Runs with r2SCAN+rVV10 in VASP 6.6.1 are made on 14 crystals of space group P4/mmm, one candidate at a time, to find one with a density of states near the Fermi level of 0.99 states/eV per atom to within 0.03 states/eV per atom. The crystal structures had been relaxed beforehand with r2SCAN. The mean atomic mass is available for all the candidates, as follows.

| candidate | mean atomic mass (u) |
|---|---|
| BaCaTa2O6 | 64 |
| ZnNi | 62 |
| Mn2AlCo4Ge | 56 |
| Nb2CN | 53 |
| ZrTaGe2 | 104 |
| Al4CoNi2Pt | 60 |
| Ba2TiNbO6 | 51 |
| ZnRu2Ge | 85 |
| TiTaRu2 | 108 |
| HfTiN2 | 64 |
| TiPdSi2 | 53 |
| TaNbRu2 | 119 |
| Ba2SnPbO6 | 70 |
| InAgRe2 | 149 |

For crystals of space group P4/mmm, earlier data show a higher density of states near the Fermi level mostly accompanying a higher mean atomic mass. That trend informs which candidate comes next.

First up is TiPdSi2, which gives 0.45 states/eV per atom. Since that is too low, TiTaRu2 is run next for its higher mean atomic mass (108 u). It gives 0.86 states/eV per atom. On a straight line through the last two results, the target would lie at a mean atomic mass of roughly 125 u. Among the remaining candidates TaNbRu2 comes closest, with 119 u. It gives 0.80 states/eV per atom. With TaNbRu2 the value moved away from the target rather than towards it, which shows that mean atomic mass is not the whole story. The search continues. As the result is below the target, the next candidate should have a higher mean atomic mass. InAgRe2, at 149 u, comes out at 1.01 states/eV per atom. That matches the target of 0.99 states/eV per atom. Search closed after four runs.